This study searches among 11 crystals of four elements for one with a longitudinal speed of sound of 3.2 km/s, to within 0.1 km/s, calculating candidates one by one with MACE-MPA-0+D3(BJ) in MACE 0.3.16. Each candidate's mean atomic mass, which is already available, is given in the table below.

```
candidate	structure	mean atomic mass (u)
BaSrTi2O6	Fm-3m	42
Zn4Sn4SbP7	P1	67
BaHfAs2O8	P-3m1	49
Lu2GaBiO6	P-6m2	72
Zn3Cd2Se2S3	R3m	68
InAgTeS	C2	96
ZrGe2SnO6	R3m	45
LaLuTa2O8	C2	67
Sc2AlGaO6	R-3	28
HfGe2SnO8	Cmm2	48
Sc2GaInO6	P-3m1	37
```

Earlier results for crystals of four elements show that those with a higher mean atomic mass mostly have a lower longitudinal speed of sound. This trend guides the choice of the next candidate. We begin with Sc2GaInO6, for which the calculation gives 6.6 km/s. As the result exceeds the target, we turn to a crystal with a higher mean atomic mass, namely InAgTeS (96 u), which yields 3.2 km/s. This crystal is therefore the one that was looked for, and the search ends here.